Which of the crystals of space group Cm that contain arsenic has the wanted band gap

I was looking for one among 12 crystals of space group Cm that contain arsenic with a band gap of 0.47 eV, to within 0.07 eV. Each candidate was calculated in turn in GPAW 26.7.0 using r2SCAN. The structures were not relaxed in these runs, as that had already been done with PBE.

I already had the mean atomic mass for all candidates:

```
candidate      mean atomic mass (u)
NbAsBr                           83
Al3GaAs3P                        51
Ga4SbAsP2                        67
Al2Ga5InAs8                      70
B4SbAsP2                         38
In4SbAsP2                        90
Al2Ga2AsP3                       45
GaIn5As6                         91
AlGa4Sb2As3                      77
Al2Ga3Sb2As2P                    69
Al4SbAsP2                        46
Al3InB2As6                       56
```

I relied on a trend seen in earlier results for crystals of space group Cm that contain arsenic: a higher mean atomic mass mostly came with a smaller band gap.

First I calculated NbAsBr. Its band gap was 0.00 eV. Too low, so I moved to a lower mean atomic mass and tried Al2Ga3Sb2As2P, whose mean atomic mass is 69 u. The result was 0.75 eV. A straight line through the last two results put the target at a mean atomic mass of about 74 u. Of the crystals left, AlGa4Sb2As3 came nearest (77 u), and it gave 0.49 eV. The result was within the tolerance, so the search among the crystals ended here after three runs.